We search for the biaxial strain in the (100) plane that brings the volume per atom of V2O5 (Pmmn) to 12.825 Å³ within 0.010 Å³, using PBEsol in Quantum ESPRESSO 7.5. The available runs cover -0.5, 0, +0.5 and +1 % and no settings in between.

The first run, at 0 %, gives 12.644 Å³. The current result is too low, and stretching a crystal usually gives it more volume. The search therefore tries +1 % next and obtains 12.818 Å³. That meets the target of 12.825 Å³ within the tolerance, and the search stops.